We ask at which biaxial strain in the (001) plane the in-plane stress of ZnCd2SeS2 (I-4m2) reaches -0.6 GPa, within 0.1 GPa, and answer with PET-OMat-S calculations in UPET 0.3.1. Runs are available at -1, -0.5, +0.5 and +1 % and at no other setting, so the answer must be one of these.

At +0.5 %, our first run yields 0.3 GPa. So far the result is too high. We know that more stretching needs more tensile stress. This points us to -0.5 %, and the run there gives -0.3 GPa. A straight line through the last two runs reaches the target at about -1.00 %. The nearest available setting is -1 %, which gives -0.6 GPa. This result meets the target within the tolerance, and the search ends.